## Finding the biaxial strain in the (0001) plane that gives NbWTe4 (P-6m2) a wanted density of states near the Fermi level

For NbWTe4 (P-6m2), we search for the biaxial strain in the (0001) plane that yields a density of states near the Fermi level of 0.67 states/eV per atom, allowing a deviation of 0.01 states/eV per atom. Each trial is a calculation with PBEsol in GPAW. The structures used here were not relaxed with the same method but had been relaxed beforehand with rev-vdW-DF2. A run is possible at each of -2, -1, 0, +1 and +2 %, and these are the only settings we can use.

A first calculation at -1 % returns 0.63 states/eV per atom. The value so far lies below the target. Since one run cannot show the direction to go, we try 0 % next and obtain 0.59 states/eV per atom. From the last two points, a straight line hits the target at about -2.0 %. Running at -2 %, as close as the settings allow, yields 0.68 states/eV per atom. At -2 % we obtain 0.68 states/eV per atom, close enough to 0.67 states/eV per atom, so the search is complete after three runs.